The aim is an in-plane stress of −2.11 GPa for GeBi2Sb2Te7 (P3m1), within 0.20 GPa, by changing the biaxial strain in the (0001) plane. Each setting was calculated with rev-vdW-DF2, using VASP. Since the calculations can only be done at -3, -1.5, +1.5 and +3 %, the question really comes down to which of these settings gets closest.

At −1.5 %, the starting point, the result is −1.06 GPa. The current result is too high, and more stretching needs more tensile stress. Putting those two together, the next setting to try was −3 %. It gave −2.21 GPa. That meets the target: at −3 % the value is −2.21 GPa, close enough to −2.11 GPa. It took two runs in all. By interpolation between the runs, the setting for exactly −2.11 GPa is about −2.87 %.